**Which thickness of a film with (11-20) faces gives Mg3HgSeS3 (P3m1) the wanted minimum direct gap**

For Mg3HgSeS3 (P3m1), the thickness of a film with (11-20) faces is changed until the minimum direct gap comes to 2.6 eV, within 0.1 eV. Method: PBE. Program: VASP. Runs are available only at 4.1, 6.2, 8.3 and 10.3 Å.

The first run is at 10.3 Å. It gives 1.8 eV. First run: extreme setting, value too low. Remaining settings lie on one side. Run at 6.2 Å gives 2.1 eV. The value moved the right way, not far enough. Going on to 4.1 Å gives 2.6 eV. The run at 4.1 Å gives 2.6 eV, which meets the target. Total: three runs.